## Ba2ZrPbO6 (Fm-3m): finding the biaxial strain in the (111) plane that gives the wanted in-plane stress

For Ba2ZrPbO6 (Fm-3m), which biaxial strain in the (111) plane gives an in-plane stress of -2.5 GPa? A result within 0.4 GPa counts. We find out with PET-OMat-S in UPET. Keep the available settings in mind. They are -1.5, -0.75, +0.75 and +1.5 %, and nothing in between.

Our first setting is -0.75 %. It gives -1.8 GPa. With the value too high, we look to what we know: more stretching needs more tensile stress. This points to -1.5 %, which gives -3.7 GPa. The settings -1.5 % and -0.75 % are neighbours, and the target of -2.5 GPa lies between their results. Neither result is within the tolerance, though. The closest is -0.75 %, with -1.8 GPa. A straight line between the two results reaches the target at about -1.03 %.